Tuning the density of GaMo2C (P6_3/mmc) by strain along [11-20] under uniaxial stress

Using VASP with r2SCAN, we searched for the strain along [11-20] under uniaxial stress that brought the density of GaMo2C (P6_3/mmc) to 8.50 g/cm³, within a tolerance of 0.01 g/cm³. Only the settings -0.75, 0, +0.75 and +1.5 % were available for the calculations.

The search began at -0.75 %, which gave 8.59 g/cm³.
The result was too high, so the next setting was taken on the side indicated by the relation that stretching a crystal usually lowers its density. +0.75 % was then calculated, giving 8.53 g/cm³.
A linear estimate based on the last two runs gave about +1.50 %, and the next calculation was made at the nearest setting, +1.5 %. It gave 8.50 g/cm³.
This met the target of 8.50 g/cm³ within the tolerance, completing the search after three runs.